Search among crystals that contain zirconium for a set Young's modulus

Which of these 11 crystals that contain zirconium has a Young's modulus of 96.6 GPa, within 10.0 GPa? We calculate the Young's modulus one candidate at a time, using PET-OMat-S in UPET 0.3.1. The candidates and their volume per atom, as found in earlier calculations, are as follows.

| candidate | structure | volume per atom (Å³) |
|---|---|---|
| MgZrTlAg | F-43m | 21.2 |
| ZrHfRuN3 | P2_1/m | 11.5 |
| Zr2VC | P6_3/mmc | 16.3 |
| Zr2TiMoSi8 | P2 | 15.2 |
| DyZrHf2 | Pmm2 | 24.4 |
| Zr2CrMo5N8 | P2/m | 10.4 |
| Zr3Nb3SnSb | R3 | 20.6 |
| ZrCrN2 | P4/mmm | 10.9 |
| Zr2HfTaFe8 | P3m1 | 14.0 |
| Zr3C2N | P-31m | 12.8 |
| ZrTiCu | P4/nmm | 17.5 |

Earlier results for crystals that contain zirconium show that a larger volume per atom mostly goes with a lower Young's modulus. This guides the choice. Run 1 is Zr2CrMo5N8. The Young's modulus comes out at 427.7 GPa. The result is above target. We move to a larger volume per atom and pick MgZrTlAg (21.2 Å³). Result: 56.5 GPa. A straight line through the last two results puts the target at a volume per atom of about 20.0 Å³. Of those left, Zr3Nb3SnSb comes nearest (20.6 Å³). It gives 74.7 GPa. The value falls short. A crystal with a smaller volume per atom should help. Zr2VC, at 16.3 Å³, gives 120.0 GPa. Linear estimate from the last two results: volume per atom near 18.5 Å³. Closest remaining candidate: ZrTiCu, at 17.5 Å³. Result: 92.3 GPa. This is the crystal in question, and the search is done.